# Matching a wanted band gap within crystals of four elements

This section looks for a band gap of 0.8 eV, within 0.2 eV, among 12 crystals of four elements. We compute the band gap of each candidate separately, with LDA in Quantum ESPRESSO. These calculations start from structures relaxed beforehand with PBEsol.

For all candidates, the mean atomic mass is known in advance. It is given below.

\begin{tabular}{lrr}
\hline
candidate & structure & mean atomic mass (u) \\
\hline
ScAl2InO6 & R3 & 31 \\
ZrTiGe2O6 & R3m & 38 \\
PdIrSiGe & Pmn2\_1 & 100 \\
CoNiPd2Si4 & P4mm & 55 \\
Sr2ZrSnO6 & Fm-3m & 48 \\
CsPbIBr2 & P4/mmm & 125 \\
BaSrTi2O6 & Fm-3m & 42 \\
KLiMoO4 & Cm & 29 \\
Mg2Zn2SeS3 & P3m1 & 44 \\
Y2ScInN4 & C2/m & 49 \\
Ta2NbCr3C6 & Pmmm & 57 \\
Cs3V2CrF12 & Amm2 & 43 \\
\hline
\end{tabular}

Earlier work on crystals of four elements shows a trend. A higher mean atomic mass mostly comes with a smaller band gap. The next candidate is chosen with this in mind.

We start with Mg2Zn2SeS3. The calculated band gap is 1.8 eV. The result is too high. We turn to a higher mean atomic mass and choose Ta2NbCr3C6 (57 u). It yields 0.0 eV. A linear estimate from the last two results points to a mean atomic mass near 51 u. The closest remaining candidate is Y2ScInN4 (49 u). Its result is 0.9 eV. This is the crystal that was looked for. The search took three runs.